The minimum direct gap of crystals that contain arsenic: a search for a set value

Which of 13 crystals that contain arsenic has a minimum direct gap of 0.316 eV, within 0.070 eV? We calculate the minimum direct gap for one candidate at a time, with HSEsol in VASP. The atomic positions and cells had been relaxed with r2SCAN before these runs.

We start from the mean atomic mass, which is known for all candidates:

```
candidate     structure  mean atomic mass (u)
In5As4P              Cm                    90
LuCuHgAs2          P3m1                   118
GaIn5As5P          P3m1                    87
B3SbAs2            Imm2                    51
AlGaSbAs           Pmm2                    73
Al5As3P2           Imm2                    42
SiPbAs2           I-42d                    96
AlGa2As2P          Imm2                    58
AlGa3As3N          Pmm2                    59
Ga3In4Sb4As3         Cm                    99
GaIn5As3P3         P3m1                    80
In2AsP              R3m                    84
AlIn2As3           P3m1                    80
```

Among crystals that contain arsenic, a higher mean atomic mass mostly goes with a smaller minimum direct gap. Earlier results show this. It guides our choice.

The search begins with AlIn2As3, which gives 0.869 eV. This lies above the target. So we move to a higher mean atomic mass. SiPbAs2 has 96 u and gives 0.426 eV. A linear estimate through the two most recent results gives a mean atomic mass of about 100 u. Of the candidates still available, Ga3In4Sb4As3 lies nearest at 99 u, and its result is 0.304 eV. So this is the crystal we were looking for.